The search covers 10 crystals of space group C2/m, with a target formation energy of -1.20 eV/atom and a tolerance of 0.05 eV/atom. Calculations are made with PBEsol in VASP 6.6.1, one candidate at a time. For each candidate, the known mean atomic mass is given in the following table.

| candidate | mean atomic mass (u) |
|---|---|
| TiMoSi4 | 43 |
| In4Cu | 105 |
| KHgO | 85 |
| Zn2As2O7 | 36 |
| FeNi4Pd2 | 72 |
| Au3BiSe4 | 139 |
| Cu3BiSe4 | 89 |
| Ag3BiSe4 | 106 |
| K4AgAuP2 | 65 |
| BaSi2O5 | 34 |

In choosing among the candidates, use is made of the observation that, for crystals of space group C2/m, a higher mean atomic mass mostly goes with a higher formation energy. A formation energy of 0.08 eV/atom is obtained for In4Cu, the first candidate. Since the value is too high, K4AgAuP2 is calculated next for its lower mean atomic mass of 65 u. The result is -0.41 eV/atom. The result is too high. BaSi2O5, whose mean atomic mass is lower at 34 u, follows and gives -2.79 eV/atom. A straight line through the last two points meets the target at a mean atomic mass of about 55 u. The nearest remaining crystal is TiMoSi4 (43 u), which gives -0.56 eV/atom. The linear estimate based on the last two results is a mean atomic mass of 40 u. Zn2As2O7, with 36 u, is the closest candidate left, and -1.35 eV/atom is obtained. The search is recorded as unsuccessful after five runs. The mean atomic mass of the wanted crystal should lie between 36 u and 43 u, as inferred from the results and the rule that guided the search. Among the untried candidates, none has a mean atomic mass in that range. Of the computed crystals, Zn2As2O7 came closest, at -1.35 eV/atom.